This search goes through 13 crystals that contain niobium to find one with an effective hole mass of 1.783 mₑ, within 0.070 mₑ. The effective hole mass is calculated for one candidate at a time, using PBEsol in SIESTA.

For each candidate, the minimum direct gap is already known from earlier calculations:

\begin{tabular}{lr}
\hline
candidate & minimum direct gap (eV) \\
\hline
Li3TaNb2O9 (Cm) & 2.84 \\
NbAu3Te3Se (R3m) & 1.32 \\
NbVWO8 (Cm) & 1.72 \\
NbSbS4 (I-4) & 0.62 \\
TaNbAg2O6 (R3) & 1.68 \\
ScNbO4 (P-4m2) & 2.09 \\
Ba2ScNbO6 (Pmm2) & 1.02 \\
NbCu3Te3Se (R3m) & 1.39 \\
NbAu3Se4 (P-43m) & 1.08 \\
NbAsS4 (I-4) & 0.51 \\
NbVO5 (Cm) & 1.89 \\
LuNbO4 (P-4m2) & 1.89 \\
YNbO4 (I-4m2) & 2.34 \\
\hline
\end{tabular}

The choice is guided by a trend seen in earlier results for crystals that contain niobium: the ones with a larger minimum direct gap mostly have a larger effective hole mass.

Starting with NbSbS4, we get 0.476 mₑ.

Too low, so the next candidate should have a larger minimum direct gap. We take TaNbAg2O6 (1.68 eV) and get 1.815 mₑ.

So this crystal matches within the tolerance, and the search stops here.